Adjusting the pressure to reach a wanted lattice parameter a in Sb (R-3m)

The task is to find the pressure that brings the lattice parameter a of Sb (R-3m) to 4.285 Å, within 0.006 Å. Each run is a calculation with PBEsol in GPAW 26.7.0. The allowed settings are 0, 1.5, 3 and 6 GPa, and no others.

Step 1: run at 0 GPa. The value is 4.311 Å. The value so far is too high. We know that pressure usually shortens the lattice parameters. This tells us which side to search. The next setting is 3 GPa, and it gives 4.253 Å.

We draw a straight line through the last two results. It meets the target near 1.3 GPa. We run at 1.5 GPa, the closest setting, and get 4.281 Å. The value matches the target within the tolerance. The search is complete after three runs.